Crystals of space group P3m1 screened for density

We calculate the density of 13 crystals of space group P3m1 one after the other with rev-vdW-DF2 in VASP 6.6.1, until a value lies within 0.100 g/cm³ of 9.029 g/cm³.

The mean atomic mass of each candidate is known in advance:

| candidate | mean atomic mass (u) |
|---|---|
| GeAs2Se5C | 69.93 |
| GePb2C | 124.76 |
| V2W2Te5Se3 | 112.04 |
| Al4Se3S | 47.11 |
| Ga3B2SbN6 | 36.38 |
| TaMoTe2S2 | 99.37 |
| Sc2MnGeTe5 | 95.05 |
| PtReSnS6 | 76.93 |
| TiWTeS3 | 75.91 |
| Hf2Ge2SnC | 105.49 |
| AlGa4InN6 | 42.06 |
| Zr2HfVTe8 | 119.39 |
| Cu2SnPbSe5 | 94.21 |

The search draws on a trend seen earlier for crystals of space group P3m1: a higher mean atomic mass mostly comes with a higher density.

1. We start with TaMoTe2S2: 7.475 g/cm³.
2. The result falls short of the target. Moving to a higher mean atomic mass, we take GePb2C (124.76 u), which gives 9.056 g/cm³.

The search therefore ends: this is the crystal sought.